Matching a required effective electron mass within a set of crystals that contain aluminium

I ask which of 11 crystals that contain aluminium has an effective electron mass of 0.415 mₑ, within 0.020 mₑ, and calculate the effective electron mass one candidate at a time with PBE in Quantum ESPRESSO 7.5. The table gives the band gap of every candidate, as obtained in earlier calculations.

| candidate | structure | band gap (eV) |
|---|---|---|
| Sc4Al2GaInO12 | R3 | 3.7 |
| Al2HgTe4 | I-4 | 1.1 |
| AlGa2In3AsP5 | P1 | 0.7 |
| LuAlN2 | I4_1/amd | 1.4 |
| AlIn5P6 | P3m1 | 0.7 |
| Sc3Al3In2N8 | Cm | 1.9 |
| Lu2ScAlO6 | P4/mmm | 2.7 |
| Al3InAs4 | R3m | 0.8 |
| Sc2AlInN4 | P2/m | 1.5 |
| AlAgTe2 | I-42d | 1.0 |
| Y2AlGaIn2N6 | Pm | 1.2 |

Among crystals that contain aluminium, a larger band gap has mostly gone with a larger effective electron mass in earlier results, and I rely on this to choose among the candidates.

The first candidate is AlAgTe2, for which I obtain 0.104 mₑ.

The result falls short of the target. I therefore choose Lu2ScAlO6, whose band gap is larger at 2.7 eV, and obtain 0.478 mₑ.

The value lies above the target, so I select Sc3Al3In2N8, with a smaller band gap of 1.9 eV. I find 0.295 mₑ.

I stopped the search once no untried candidate remained with band gap between 1.9 eV and 2.7 eV, the range implied by my results and by the search rule. In total I made three runs. The closest I came was Lu2ScAlO6's 0.478 mₑ.